Search of crystals that contain potassium for a set value of elastic constant C11

Among 8 crystals that contain potassium, one with an elastic constant C11 of 61 GPa is wanted, to within 3 GPa. The elastic constant C11 is obtained for each candidate in turn with PBE, using Quantum ESPRESSO.

The table below gives the formation energy of each candidate, taken from earlier calculations.

```
candidate         structure  formation energy (eV/atom)
K5AuSb2                R-3m                     -0.4803
KTlI2                 P-3m1                     -1.1721
KAlF4                 I-4m2                     -3.2430
KNbO3      cubic perovskite                     -2.5227
KTlCl2                P-3m1                     -1.5024
KYF4                   R-3m                     -3.7087
RbKCd2F6              Fm-3m                     -2.4252
KPb2PCl2              P-6m2                     -0.9385
```

The choice is guided by earlier results for crystals that contain potassium: within that group, those with a higher formation energy mostly show a lower elastic constant C11.

For KTlI2, the first candidate, the elastic constant C11 comes out at 17 GPa. Since the result falls short of the target, KTlCl2 is chosen next for its lower formation energy of -1.5024 eV/atom. Its value is 24 GPa. A linear estimate based on the last two results puts the required formation energy at about -3.2483 eV/atom. The nearest candidate left is KAlF4, with -3.2430 eV/atom, and the calculation gives 33 GPa. The result is below the target, which points to a crystal with a lower formation energy. KYF4, whose formation energy is -3.7087 eV/atom, gives 97 GPa. The search was closed after four runs without a match. On the results so far and the rule guiding the search, the crystal sought should have a formation energy between -3.7087 eV/atom and -3.2430 eV/atom, yet none of the untried candidates falls within that interval. The closest value found was that of KAlF4, at 33 GPa.